Dependence of the volume per atom of LaFeAsO (P4/nmm) on pressure

Calculations with PBEsol in the unnamed code were used to establish at which pressure the volume per atom of LaFeAsO (P4/nmm) comes to 16.17 Å³, with a tolerance of 0.07 Å³. Calculations are available only at -1, 0, 0.3, 0.7, 1.5, 3, 5, 7.5 and 10 GPa.

Starting at 0 GPa gave 16.67 Å³. It is known that pressure lowers the volume per atom. Because the current value is too high, 1.5 GPa was chosen next, and it yielded 16.43 Å³. From a straight line through the last two points, the target is expected at approximately 3.12 GPa, so the nearest available setting, 3 GPa, was used next, giving 16.21 Å³. The target of 16.17 Å³ is thereby met within the tolerance, and the search was stopped.